This study searches 11 crystals of space group C2/m for a band gap of 4.9 eV within 0.2 eV. Each candidate is evaluated in turn with PBE+D3 as implemented in VASP 6.6.1. The calculations employ structures relaxed in advance with PBE+D3(BJ). The candidates and their known values of the mean atomic mass are given in the following table.

```
candidate,mean atomic mass (u)
AlCl3,33.33
HgBiO2,110.39
CaMg3Cl8,33.05
Ca3MgCl8,35.68
Bi4AsTe4Br,150.11
Bi4AsSe4Br,130.66
BiSbTe3,142.71
CaMg2I6,94.45
Bi4Te3S3,131.49
InSe,96.90
BiSbS3,85.38
```

Earlier results for crystals of space group C2/m indicate that those with a higher mean atomic mass mostly have a smaller band gap, and this trend guides the choice of candidates.

For the first candidate, CaMg3Cl8, the calculated band gap is 5.3 eV.

With the value too high, a higher mean atomic mass is sought, and Ca3MgCl8 (35.68 u) is selected. It returns 4.9 eV.

The target is reproduced within the tolerance, and this crystal is accordingly selected.